The aim of this search is to find the biaxial strain in the (001) plane at which the density of CaPd2As2 (I4/mmm) reaches 7.142 g/cm³, within 0.010 g/cm³. The question is answered with r2SCAN calculations in GPAW. For this question, the available settings are -4.5, -3, -1.5 and 0 %. Runs at any setting in between cannot be made.

As a starting point, a run at 0 % yields 7.038 g/cm³.

So far the value is too low. Since stretching a crystal usually lowers its density, the next setting should lie on the side that corrects this, and −1.5 % was chosen. It gave 7.137 g/cm³. The value now agrees with the target of 7.142 g/cm³ within the tolerance, and the search is complete after two runs.